One of 9 crystals that contain gallium is wanted whose bulk modulus is 198 GPa within 5 GPa. The bulk modulus comes from PBE runs in VASP 6.6.1, one crystal per run.

Earlier calculations give the following formation energies for the candidates.

```
candidate    structure  formation energy (eV/atom)
Ga4InSb2As3       Imm2                     −0.2170
Ga3As2P           P3m1                     −0.3491
Al3GaIn2As6       P3m1                     −0.3467
Ga4SbAsP2           Pm                     −0.2726
Sc2AlGaN4          P-1                     −1.1728
SrAl2Ga2         P-3m1                     −0.1913
AlGaInAsP2        Pmm2                     −0.3866
GaCo         CsCl type                     −0.2685
YAlGa2N4          P2/m                     −0.5725
```

The formation energy serves as a guide here, since earlier results for crystals that contain gallium show that a higher formation energy mostly comes with a lower bulk modulus.

AlGaInAsP2 comes first and gives 67 GPa. The value falls short of the target, so the next candidate has a lower formation energy. Sc2AlGaN4, at −1.1728 eV/atom, gives 201 GPa. This crystal is the one sought, and the search ends here.